## Finding the biaxial strain in the (001) plane that gives SiC (zinc blende) the maximum zone-centre phonon frequency without LO shift we want

The question was at which biaxial strain in the (001) plane the maximum zone-centre phonon frequency without LO shift of SiC (zinc blende) reaches 807.97 cm⁻¹, within 3.00 cm⁻¹. I answered it with PBE calculations in VASP. Keep in mind that the calculations can only be done at -2.4, -1.2, 0, +1.2 and +2.4 %.

At +2.4 %, the first result was 747.85 cm⁻¹. After the first result came back too low at an end of the range, the search could only go one way. 0 % was next in line and returned 774.75 cm⁻¹. Drawing a straight line through the last two results puts the target near -3.0 %, so I went to the closest setting, -2.4 %, and got 808.71 cm⁻¹. With that, the target of 807.97 cm⁻¹ is met within the tolerance, and the search is done.